Screening crystals that contain indium by volume per atom

The question is which of 14 crystals that contain indium has a volume per atom of 16.5 Å³, within 0.7 Å³. We calculate the volume per atom one candidate at a time, with PBE in the unnamed code.

The table below lists the known mean atomic mass of each candidate.

| candidate | structure | mean atomic mass (u) |
|---|---|---|
| InB3 | P6_3/mmc | 36.8 |
| AlIn2B2As | Cm | 58.9 |
| Ti2InB2 | P-6m2 | 46.4 |
| In2SiH2 | I4/mmm | 51.9 |
| In2As3 | Pm-3m | 90.9 |
| In2S | R3m | 87.2 |
| ScIn4 | P-43m | 100.8 |
| InB2As3 | P-3m1 | 60.2 |
| In2SiH2 | P6/mmm | 51.9 |
| Ga2InAs3 | P3m1 | 79.8 |
| InAs | Pmma | 94.9 |
| InN | wurtzite | 64.4 |
| Zn2InO | P-4m2 | 65.4 |
| GaInCd2O4 | P4/mmm | 59.2 |

We are guided by earlier results for crystals that contain indium, in which those with a higher mean atomic mass mostly show a larger volume per atom.

For InB3, the first candidate, the volume per atom is 13.0 Å³. We are below the target, so we move to a higher mean atomic mass and take Ti2InB2 (46.4 u). The result is 13.1 Å³. That is too low, so we turn to a crystal with a higher mean atomic mass: AlIn2B2As, whose mean atomic mass is 58.9 u. It gives 19.8 Å³. We are above the target, so we move to a lower mean atomic mass and take In2SiH2 (I4/mmm) (51.9 u). The result is 16.9 Å³. That matches the target of 16.5 Å³, so this crystal is the one sought.